**Choosing the biaxial strain in the (010) plane that gives Ni3PdGe4 (Pm) a target density**

Problem: at which biaxial strain in the (010) plane does the density of Ni3PdGe4 (Pm) reach 8.711 g/cm³, within 0.008 g/cm³? We answer this with PBEsol calculations in VASP. Calculations are available only at the following settings: -2.4, -1.6, -0.8 and 0 %.

A first calculation at 0 % returns 8.606 g/cm³. Recall that stretching a crystal usually lowers its density. The value so far being too low, the next run takes -0.8 %, and the result is 8.643 g/cm³. From a linear estimate based on the last two results, the target lies near -2.27 %. At -2.4 %, the closest setting, the result is 8.736 g/cm³. Fitting a straight line to the last two results puts the target at roughly -1.97 %. Running at -1.6 %, the nearest setting, gives 8.695 g/cm³. Both neighbours, -2.4 % and -1.6 %, miss the target of 8.711 g/cm³, although it lies between their results. The nearer is -1.6 %, with 8.695 g/cm³. By linear interpolation, the target would be met at about -1.91 %.